## How to screen crystals that contain nitrogen for a target volume per atom

In this example, the question is which of 14 crystals that contain nitrogen has a volume per atom of 17.85 Å³, within 0.60 Å³. We calculate the volume per atom for one candidate at a time, using optB88-vdW in SIESTA 5.4.2.

To guide the choice, the table below gives the known mean atomic mass for every candidate.

```
candidate  structure  mean atomic mass (u)
TiTaN2O         Fmmm                    55
ZrTi4N5         I4/m                    35
Ge3N4          I-43d                    39
BaN2            C2/c                    55
NbMoN2          R-3m                    54
InAuNCl          R3m                    90
HfNCl           R-3m                    76
Ba2N            R-3m                    96
ZrHfN2        P4/mmm                    74
ScV2IN2        P-6m2                    50
MoN        NiAs type                    55
YSc2InN4      I4/mmm                    44
In3As2N         P3m1                    85
BN             P-6m2                    12
```

For crystals that contain nitrogen, earlier results show a common pattern: when the mean atomic mass is higher, the volume per atom is mostly larger as well. Let's use that to pick candidates.

The first candidate is Ge3N4, and its volume per atom comes out as 11.78 Å³.

That falls short, so the next candidate is TiTaN2O, with a higher mean atomic mass of 55 u. Its result is 11.62 Å³.

This time the rule of thumb did not hold: TiTaN2O took us further from the target. Clearly the mean atomic mass is not the only factor, so we go on. Because the result is too low, we choose HfNCl, whose mean atomic mass of 76 u is higher. Its result is 17.18 Å³.

Because the result is too low, we choose InAuNCl, whose mean atomic mass of 90 u is higher. Its result is 18.27 Å³.

This crystal matches the target, which ends the search after four runs.